## Finding the biaxial strain in the (0001) plane that gives Zr2HfPb3O9 (P3m1) the wanted maximum zone-centre phonon frequency without LO shift

For Zr2HfPb3O9 (P3m1) I looked for the biaxial strain in the (0001) plane that gives a maximum zone-centre phonon frequency without LO shift of 761 cm⁻¹, accepting a deviation of up to 4 cm⁻¹. The calculations were done with PBEsol in VASP. For this check, calculations are possible at -1.5, 0, +1.5 and +3 % only, and I cannot add intermediate settings.

Starting point: 0 %, with a result of 783 cm⁻¹. This is above the target, but one run alone does not show the trend. The second run, at +3 %, gives 734 cm⁻¹. A linear estimate from the last two points puts the target near +1.3 %. I ran the closest setting, +1.5 %, and got 759 cm⁻¹. That is close enough. The answer is +1.5 %, with 759 cm⁻¹, found in three runs.